Goal: a maximum atomic spin moment of 1.593 μB for NiCuF4 (Cmmm), within 0.001 μB, by varying the strain along [100] under uniaxial stress. All runs use WC in SIESTA. Geometries were relaxed with PBE in a preceding step. Each run must use one of the following settings: -3, -1.5, 0 and +3 %.

At 0 %, the first calculation gives 1.620 μB. This is too high, and one run does not show which way to go, so a second run is made at +3 %. It gives 1.677 μB. The last two runs give a linear estimate of about -1.4 %, so the next run is at -1.5 %, the nearest available setting. It gives 1.593 μB. This is within the tolerance, so the search ends.